### A search over share of S replaced by Se for the wanted density of states near the Fermi level of Cu3AsS4 (P-43m)

Take Cu3AsS4 (P-43m). We change its share of S replaced by Se until the density of states near the Fermi level is 0.416 states/eV per atom, within 0.005 states/eV per atom. The calculations are r2SCAN-L, done in VASP. Nothing between the listed points is computed. The available settings are 0, 25, 50, 75 and 100 %.

The first run is at 50 %. It gives 0.487 states/eV per atom. That is too high. One run does not tell us which way to go, so we try 0 %. It gives 0.418 states/eV per atom. That does it. At 0 % we get 0.418 states/eV per atom, which counts as 0.416 states/eV per atom. We needed two runs.